Which of 12 films that contain carbon has an ionisation energy of 6.21 eV, within 0.10 eV? The ionisation energy is calculated for one candidate at a time with HSE06@PBE in GPAW 26.7.0. All structures are those obtained by prior relaxation with PBE.

The table lists the band gap of each candidate as obtained in earlier calculations.

```
candidate        crystal structure              film  band gap (eV)
SiSnC2(10-10)               P6_3mc             5.8 Å           1.07
Ag2CO3(001)                 P2_1/m             5.0 Å           2.90
NbGaC2(10-10)               P6_3mc             5.9 Å           0.58
SiGe2Sn3C6(010)                 Cm            15.3 Å           1.20
GeSiC2(110)                  I-42d   7.9 Å, H-capped           3.19
SnC(110)               zinc blende   3.6 Å, H-capped           3.77
CaCN2(11-20)                  R-3m             3.7 Å           4.59
CaMgC4(010)                     Cm             3.7 Å           4.67
Al2TeC(11-20)                  R3m             7.3 Å           1.58
Si3GeC2(110)                C222_1            13.7 Å           1.17
SiC(10-10)                wurtzite  13.4 Å, H-capped           3.60
Si3Pb2C5(100)                   C2            15.0 Å           1.43
```

Earlier results for films that contain carbon show that those with a larger band gap mostly have a higher ionisation energy, which guides the choice of candidates.

The first candidate, Si3Pb2C5(100), gives an ionisation energy of 4.39 eV.

To raise the result, SnC(110), with a larger band gap of 3.77 eV, is calculated next: 5.52 eV.

Too low, so the search turns to a larger band gap, choosing CaMgC4(010) (4.67 eV), which gives 7.60 eV.

The value is too high. CaCN2(11-20) is calculated next, because its band gap of 4.59 eV is smaller. The result is 6.23 eV.

This crystal meets the criterion, and the search concludes after four runs.